**Tuning the mean nearest-neighbour distance of Ga4InAs5 (R3m) by changing the pressure**

In this example we wanted to know at which pressure the mean nearest-neighbour distance of Ga4InAs5 (R3m) reached 2.4608 Å, within 0.0040 Å. We answered this with GFN1-xTB calculations in tblite 0.8.0. We restricted ourselves to 0, 2, 4 and 8 GPa, because no calculations could be carried out at any other setting.

We began with a run at 0 GPa, which gave 2.4837 Å.
At this point the value was too high. We knew that pressure usually brings the atoms closer together, so we chose 4 GPa as the next setting, on the side that this pointed to. It gave 2.4378 Å.
A linear estimate from the last two runs put the target near 2.0 GPa. We used 2 GPa, the closest setting we could take, and obtained 2.4590 Å.
That was close enough, and the search ended here.

The runs described so far are gathered in the following table, in the order in which they were done.

| pressure (GPa) | mean nearest-neighbour distance (Å) |
|---|---|
| 0 | 2.4837 |
| 4 | 2.4378 |
| 2 | 2.4590 |